Screening crystals of space group R-3 that contain oxygen for a target band gap

The task is to find, among 11 crystals of space group R-3 that contain oxygen, a crystal whose band gap is 3.63 eV within 0.20 eV. Each candidate is calculated in turn with PBEsol, using the unnamed plane-wave code.

From earlier calculations, the formation energy of each candidate is already known, as listed below.

| candidate | formation energy (eV/atom) |
|---|---|
| MgSiO3 | -2.8238 |
| SrHfO3 | -3.3512 |
| CdSiO3 | -2.0899 |
| Sc6TeO12 | -3.1477 |
| La2CdSiO6 | -2.8207 |
| MnFeC2O6 | -1.3312 |
| La2MnZnO6 | -2.6609 |
| AlCuC2O6 | -1.6125 |
| LiBiO3 | -1.2446 |
| Li2NbBiO6 | -1.9242 |
| La2CoCuO6 | -2.2207 |

In earlier results for crystals of space group R-3 that contain oxygen, those with a higher formation energy have mostly had a smaller band gap, so we choose candidates with this in mind.

The search opens with LiBiO3, which gives 1.28 eV.

To bring the value up, we move to La2CoCuO6, whose formation energy of -2.2207 eV/atom is lower. Its result is 0.00 eV.

The value for La2CoCuO6 lies further from the target than before. The formation energy is evidently not all that counts, and we proceed. To bring the value up, we move to SrHfO3, whose formation energy of -3.3512 eV/atom is lower. Its result is 4.55 eV.

Drawing a straight line through the two most recent results, we expect the target near a formation energy of -3.1226 eV/atom. The closest remaining candidate is Sc6TeO12, at -3.1477 eV/atom, which yields 3.52 eV.

With this result we have found the crystal sought, and the search ends.